Here we search 15 films with (010) faces that contain arsenic for an ionisation energy of 5.571 eV, allowing 0.020 eV. The calculations use LDA in GPAW and treat one candidate at a time.

Earlier calculations provide the band gap of every candidate, which we collect here.

| candidate | crystal structure | film | band gap (eV) |
|---|---|---|---|
| GaAlAs2(010) | Cm | 4.0 Å | 1.85 |
| In3As2P(010) | Imm2 | 19.0 Å | 0.50 |
| GaAl3As4(010) | Cm | 8.0 Å | 1.57 |
| Al2In2As3P(010) | Cm | 6.1 Å | 0.38 |
| AlIn3As4(010) | Cm | 10.5 Å | 0.75 |
| AlIn2As2P(010) | Cm | 6.2 Å | 0.40 |
| Ga3AsP2(010) | Imm2 | 11.7 Å | 0.85 |
| Ga2InAs3(010) | Imm2 | 18.3 Å | 0.57 |
| BaZn2As2(010) | Pnma | 8.4 Å | 0.68 |
| AlGa4As5(010) | Cm | 6.0 Å | 0.15 |
| AlGa2In2As5(010) | Cm | 4.1 Å | 1.54 |
| Al3Sb2As(010) | Imm2 | 12.7 Å | 0.61 |
| Ga3AlAs4(010) | Cm | 7.9 Å | 1.39 |
| Al3GaSbAs3(010) | Cm | 4.1 Å | 1.61 |
| GaIn2AsP2(010) | Imm2 | 6.1 Å | 0.36 |

For films with (010) faces that contain arsenic, earlier results suggest a simple trend: the band gap and the ionisation energy tend to rise together, so a larger band gap mostly means a higher ionisation energy. We let this trend guide the search. For BaZn2As2(010), the first crystal we calculate, the ionisation energy is 3.962 eV. This is too low, so we turn to a crystal with a larger band gap: GaAlAs2(010), whose band gap is 1.85 eV. It gives 5.835 eV. A linear estimate gives a band gap of about 1.69 eV. Among the remaining candidates, Al3GaSbAs3(010) comes closest at 1.61 eV. It gives 5.577 eV. With 5.577 eV, Al3GaSbAs3(010) meets the target of 5.571 eV. In total, three runs were needed.